It is to be determined at which biaxial strain in the (100) plane the in-plane stress of Si7Ge3 (Cm) is 3.3 GPa, with a tolerance of 0.4 GPa. Tersoff calculations in LAMMPS are used for this. The choice of setting is confined to -2, -1, +1 and +2 %, as runs cannot be performed anywhere else.

A first run was made at +1 %, giving 1.8 GPa.
The result so far is too low. Given that more stretching needs more tensile stress, the appropriate next setting is +2 %, and the value obtained with it is 3.5 GPa.
The tolerance is met, so the search is ended here.
From interpolation between the runs, exactly 3.3 GPa is estimated to occur at about +1.88 %.